To find the biaxial strain in the (001) plane at which ZrWGe4 (P2) has a volume per atom of 16.85 Å³ (within 0.02 Å³), I did a series of PBE runs with GPAW 26.7.0. The calculations can only be run at 0, +0.5, +1 and +1.5 %.

The first run, at 0 %, gave 16.74 Å³. So far the value had come out too low. As stretching a crystal usually gives it more volume, the sensible next step was +0.5 %, and that run gave 16.86 Å³.

That falls within the tolerance, so no further runs were needed. Interpolating between the runs, exactly 16.85 Å³ would be reached at about +0.458 %.